The biaxial strain in the (100) plane at which FeNi2Pt (Pmma) attains a given density

The question is at which biaxial strain in the (100) plane the density of FeNi2Pt (Pmma) reaches 12.29 g/cm³, within 0.04 g/cm³. Calculations with PBEsol in VASP 6.6.1 answer it. Runs could be performed at -1.5, 0, +1.5 and +3 % and at no other settings.

The search starts at 0 %, which gives 12.78 g/cm³.

It is known that stretching a crystal usually lowers its density. As the current value is too high, the next run uses +3 % and gives 12.28 g/cm³.

With this value inside the tolerance, no further runs are needed.

Interpolation between the runs puts exactly 12.29 g/cm³ at about +2.94 %.